## Determination of the biaxial strain in its plane at which WTeSe (single layer) attains a specified mean nearest-neighbour distance

The question considered is which biaxial strain in its plane brings the mean nearest-neighbour distance of WTeSe (single layer) to 2.6397 Å, with a tolerance of 0.0020 Å. It is answered by rev-vdW-DF2 calculations in CP2K. Calculations are available only at the following settings: 0, +1.2, +2.4 and +4.8 %.

The search begins at 0 %, where the result is 2.6223 Å. As stretching a crystal usually moves its atoms apart, and the value obtained so far was too low, the search continued with +1.2 %. The result was 2.6304 Å. A linear estimate from the last two results places the target near +2.6 %. The closest setting, +2.4 %, gives 2.6392 Å. This is within the tolerance, and the search ends here.